### Worked exercise: setting the ionisation energy of Si (P6_3/mmc) through the thickness of a hydrogen-capped film with (10-11) faces

Task: find the thickness of a hydrogen-capped film with (10-11) faces that gave Si (P6_3/mmc) an ionisation energy of 4.678 eV, to within 0.030 eV. The calculations were done with r2SCAN in the unnamed code. Only 4.4, 7.3, 10.3 and 13.2 Å were open to calculation, so the answer had to be chosen from among these values.

The first run, at 4.4 Å, gave 5.260 eV. With the first run at the end of the available range and its result too high, every remaining candidate lay on one side. We took 10.3 Å next and obtained 4.752 eV. That step moved in the right direction but fell short, so we went on to 13.2 Å and obtained 4.664 eV. This fell within the tolerance, so the search was complete after three runs.